## Searching among films with (10-10) faces that contain sulfur for a target ionisation energy

Which of 11 films with (10-10) faces that contain sulfur has an ionisation energy of 6.654 eV, to within 0.080 eV? We calculate the ionisation energy with HSE06@PBE in GPAW, one candidate at a time. The geometries used here come from an earlier relaxation with r2SCAN.

We already have the band gap for each candidate from previous calculations:

| candidate | crystal structure | film | band gap (eV) |
|---|---|---|---|
| Mg3Se2S(10-10) | P-3m1 | 9.8 Å | 1.62 |
| CdS(10-10) | wurtzite | 7.1 Å | 2.49 |
| CdPbSeS(10-10) | P6_3mc | 7.1 Å | 2.30 |
| MgS(10-10) | wurtzite | 13.9 Å | 4.29 |
| MgCd5SeS5(10-10) | P31m | 18.6 Å | 2.51 |
| ZnPbSeS(10-10) | P6_3mc | 3.4 Å | 2.18 |
| Mg2SnS3(10-10) | P-3m1 | 13.1 Å | 1.66 |
| ZnS(10-10) | P6_3mc | 4.4 Å | 1.80 |
| KBiS2(10-10) | R-3m | 7.2 Å | 1.05 |
| BeS(10-10) | wurtzite | 11.8 Å | 4.52 |
| Cd2SeS(10-10) | P6_3mc | 3.7 Å | 2.50 |

Earlier results for films with (10-10) faces that contain sulfur show that those with a larger band gap mostly have a higher ionisation energy. This guides the choice of the next candidate.

The first candidate is KBiS2(10-10), with an ionisation energy of 5.100 eV.

The value is below the target, so we turn to a crystal with a larger band gap. For MgCd5SeS5(10-10), at 2.51 eV, the result is 6.684 eV.

That matches 6.654 eV within the tolerance, so this crystal is the one sought, found after two runs.